At which share of Sb replaced by As does the volume per atom of Ga2SbP (P-4m2) come to 25.2 Å³, within 0.2 Å³? Calculations with PBE, run in VASP, are used to settle this. Runs are possible only at the following settings: 0, 33.3, 66.7 and 100 %.

The search begins at 33.3 %, where the calculation gives 24.1 Å³.

Because the result is too low and one run cannot tell which way to go, 0 % is tried as a second setting, giving 25.2 Å³. The value is close enough to the target, and the workflow ends the search at this point.